Finding the pressure that gives H6C14SN2OF2 (P-1) the wanted density

For H6C14SN2OF2 (P-1), we search for the pressure that gives a density of 1.72 g/cm³ within 0.02 g/cm³, calculating each setting with rVV10 in the unnamed plane-wave code. Keep in mind that calculations are available only at 0, 1, 2, 3 and 4 GPa, so the answer has to be one of these settings.

We start at 0 GPa and obtain 1.68 g/cm³. So far the result is too low. Recall that pressure raises the density. Following that, we try 1 GPa next and obtain 1.78 g/cm³. No setting meets the tolerance. The target of 1.72 g/cm³ lies between the results for 0 GPa and 1 GPa, which are neighbouring settings, but neither result is close enough. The closer of the two is 0 GPa, with 1.68 g/cm³. A straight line between the two results reaches 1.72 g/cm³ at about 0.4 GPa.